Which of 10 crystals that contain phosphorus has a density of states near the Fermi level of 0.8 states/eV per atom, within 0.1 states/eV per atom? The density of states near the Fermi level is calculated with PBE in VASP, one candidate at a time.

The table below lists the volume per atom of each candidate from earlier calculations.

| candidate | volume per atom (Å³) |
|---|---|
| Ta2AsP (P-6m2) | 16.8 |
| Ga2In2Sb3P (R3m) | 30.9 |
| ZrP2 (P6/mmm) | 16.5 |
| LaCoPO (P4/nmm) | 16.5 |
| Li4SiSnP4 (Amm2) | 18.5 |
| AlSbP2Cl2 (P2/m) | 23.1 |
| InP (NiAs type) | 21.6 |
| VMnP (P4/nmm) | 12.1 |
| Ga3Sb2P (P3m1) | 26.9 |
| Al4AsPS3 (P-6m2) | 19.7 |

The choice is guided by earlier results for crystals that contain phosphorus, in which a larger volume per atom mostly coincides with a lower density of states near the Fermi level.

1. We start with Ga2In2Sb3P, which gives 0.1 states/eV per atom.
2. This is too low, so a crystal with a smaller volume per atom is next: ZrP2, with a volume per atom of 16.5 Å³. It gives 0.6 states/eV per atom.
3. Being below the target, this calls for a smaller volume per atom. VMnP, at 12.1 Å³, gives 0.8 states/eV per atom.

This crystal meets the target of 0.8 states/eV per atom within the tolerance, and the search stops.